**Matching a required Debye temperature within crystals that contain iron**

This memo covers a search through 14 crystals that contain iron for a Debye temperature of 329.03 K, with a tolerance of 4.00 K. I run EAM calculations in LAMMPS on one candidate at a time.

For each candidate, the volume per atom is known from earlier calculations:

| candidate | volume per atom (Å³) |
|---|---|
| FeCoPt2 (Pmm2) | 12.9 |
| Fe6CoPt (P4/mmm) | 11.5 |
| FeNi2Pt3 (P2/m) | 12.7 |
| Fe2CoCu (Cmmm) | 11.7 |
| Fe3CoNi5Pt3 (Pmmm) | 11.8 |
| FeCoNi4Pt3 (Cm) | 11.9 |
| Fe3Pd (P-6m2) | 12.7 |
| FePd (P4/mmm) | 13.1 |
| FeNi6Pt (Pmm2) | 11.1 |
| FePd6Pt (Cmcm) | 14.3 |
| Fe4Ni2PdPt (P4/mmm) | 12.1 |
| FeNi2Pt (R-3m) | 11.9 |
| FeCo3 (Cu3Au type) | 11.3 |
| Fe4Ni (Fmmm) | 11.5 |

Earlier results for crystals that contain iron show that those with a larger volume per atom mostly have a lower Debye temperature. This relation guides the choice among the candidates.

For FeCo3, the first candidate, I get 362.47 K. Since the result is above the target, I picked a crystal with a larger volume per atom: FeCoNi4Pt3, at 11.9 Å³. It gives 287.65 K. Since the result is below the target, I picked a crystal with a smaller volume per atom: Fe6CoPt, at 11.5 Å³. It gives 418.56 K. Linear estimate from the last two results: a volume per atom of about 11.8 Å³. Nearest remaining candidate: Fe3CoNi5Pt3, with 11.8 Å³. Result: 301.53 K. A straight line through the last two points gives a target volume per atom of roughly 11.7 Å³. Among those left, Fe2CoCu is closest at 11.7 Å³, and its result is 329.34 K. The result meets the target value 329.03 K, so this is the crystal I was looking for.